### Search over biaxial strain in the (010) plane for a prescribed volume per atom in ZrTiN2 (C2)

The aim is to find the biaxial strain in the (010) plane at which the volume per atom of ZrTiN2 (C2) equals 10.342 Å³ to within 0.040 Å³. Calculations were performed with r2SCAN in the unnamed code. Within this data set, the setting takes the values -4.5, -3, -1.5 and 0 % only.

The initial calculation at 0 % yields 10.862 Å³. Because stretching a crystal usually gives it more volume and the present value is too high, setting −1.5 % was taken next. It gave 10.648 Å³. The last two results, connected by a straight line, meet the target at about −3.6 %. At −3 %, the closest available setting, the result is 10.438 Å³. The target has not yet been reached in this direction. A run further on, at −4.5 %, gives 10.235 Å³. Neither −4.5 % nor −3 %, which are neighbouring settings, gives a result within the tolerance of the target, although the target of 10.342 Å³ lies between their results. The closer of the two is −3 %, at 10.438 Å³. The target would be reached at about −3.7 % on a straight line between them.